We search for the share of Te replaced by Se at which the formation energy of IrTe2 (C2/m) reaches -0.340 eV/atom within 0.002 eV/atom, computing each run with PET-MAD-S 1.6 in UPET 0.3.1. The setup permits runs at 0, 16.7, 66.7, 83.3 and 100 %. No intermediate or further settings enter the calculation.

At 16.7 %, the first calculation yields -0.355 eV/atom. The result falls short of the target. We test 83.3 % to learn which way the value moves and get -0.383 eV/atom.

Since the last step worsens the result, we cross to 0 % and find -0.340 eV/atom. The result meets the target of -0.340 eV/atom within the tolerance, so the search stops here.